This section seeks, among 10 films with (11-20) faces, one whose surface energy is 2.06 J/m² within 0.07 J/m². Each candidate is calculated in turn with PET-MAD-S 1.6 in UPET. For each candidate, the mean nearest-neighbour distance is already known from earlier calculations and is given in the following table.

```
candidate,crystal structure,film,mean nearest-neighbour distance (Å)
MgZn2CdS4(11-20),P3m1,5.9 Å,2.319
TiSiC2(11-20),R3m,8.0 Å,1.884
Ca2PI(11-20),R-3m,12.9 Å,2.906
Al2Ga3Sb3As2(11-20),R3m,6.4 Å,2.534
NbSiC2(11-20),R3m,6.4 Å,1.885
CoNiRuGe6(11-20),P3m1,8.1 Å,2.389
In4AsP3(11-20),P3m1,6.3 Å,2.537
MgHgTeSe(11-20),P3m1,4.4 Å,2.593
In2BAs3(11-20),P3m1,6.1 Å,2.306
Y4CdAs4S(11-20),R3m,4.5 Å,2.728
```

As earlier results for films with (11-20) faces show, those with a larger mean nearest-neighbour distance tend to have a lower surface energy, which serves as a guide in choosing candidates. The first candidate is CoNiRuGe6(11-20), with a surface energy of 1.00 J/m². With the value too low, TiSiC2(11-20) follows, having a smaller mean nearest-neighbour distance of 1.884 Å. It gives 2.09 J/m². Here the tolerance is met, and this crystal is the one that was looked for.